This search looks for the share of Al replaced by In that brings the lattice parameter a of AlN (zinc blende) to 4.514 Å (tolerance 0.030 Å). Calculations use PBEsol in VASP. The available settings are limited to 0, 25, 50, 75 and 100 %, and the answer must be sought among these.

The first run, at 75 %, gives 4.828 Å.

Above target. A second run at 50 % should show the direction. It gives 4.675 Å.

From a straight line through the two latest results, the target should be near 24 %. At 25 %, the closest option, the result is 4.525 Å.

This falls within the tolerance of the target, and the search ends after three runs.

Below is the full list of runs described above, kept in run order.

```
share replaced (%),a (Å)
75,4.828
50,4.675
25,4.525
```